Among 12 crystals of four elements, one is sought whose maximum zone-centre phonon frequency without LO shift is 347.46 cm⁻¹ within 20.00 cm⁻¹. Calculations with PBEsol in the unnamed plane-wave code are run on one candidate after another.

Here is the bulk modulus of each candidate, from earlier calculations.

```
candidate            bulk modulus (GPa)
AgAuPd2Sn (P3m1)                    127
ZrNbCN (I4_1md)                     282
KNaTa2O6 (P4/mmm)                   205
HfNbMo2N4 (P3m1)                    331
La2TaN3O (Immm)                     191
VCo2WSi2 (Pmc2_1)                   257
Ba3In2O5F2 (I4/mmm)                  96
TiTaAl5Mo (P4/mmm)                  138
Ti3Ta3Al2C4 (P-3m1)                 198
SrZnCdAs2 (P3m1)                     56
MgCd2HgS4 (I-42m)                    60
CaCoNiSn2 (I-4m2)                    80
```

For crystals of four elements, the bulk modulus and the maximum zone-centre phonon frequency without LO shift have mostly risen together in earlier results. So we pick candidates with that in mind. Candidate one is HfNbMo2N4, which gives 643.65 cm⁻¹. Since the result is too high, we turn to KNaTa2O6, which has a lower bulk modulus (205 GPa). It gives 871.84 cm⁻¹. The rule of thumb fails for KNaTa2O6, whose result moved away from the target. The bulk modulus is clearly not the whole story. Since the result is too high, we turn to SrZnCdAs2, which has a lower bulk modulus (56 GPa). It gives 190.90 cm⁻¹. The linear estimate is a bulk modulus of about 90 GPa. Ba3In2O5F2, whose bulk modulus is 96 GPa, comes nearest and gives 673.63 cm⁻¹. By a linear estimate, the target needs a bulk modulus of about 69 GPa. Among the remaining crystals, MgCd2HgS4 is closest at 60 GPa. Its result is 342.35 cm⁻¹. That fits the target of 347.46 cm⁻¹. The crystal is found after five runs.